Calculations with PBE0@PBE in GPAW 26.7.0 serve to establish the strain along [001] under uniaxial stress at which BaCdAsF (P4/nmm) attains a band gap of 2.36 eV, within 0.01 eV. The crystal structures had been relaxed beforehand with PBEsol. The available runs are restricted to the settings 0, +1, +2 and +3 %.

The first run, at +2 %, gives 2.45 eV. The result lies above the target. To establish the direction, a second calculation is carried out at +1 %, which yields 2.40 eV. A straight line through the last two runs reaches the target at about +0.2 %. The nearest available setting is 0 %, which gives 2.36 eV. This lies within the tolerance, and the search is complete after three runs.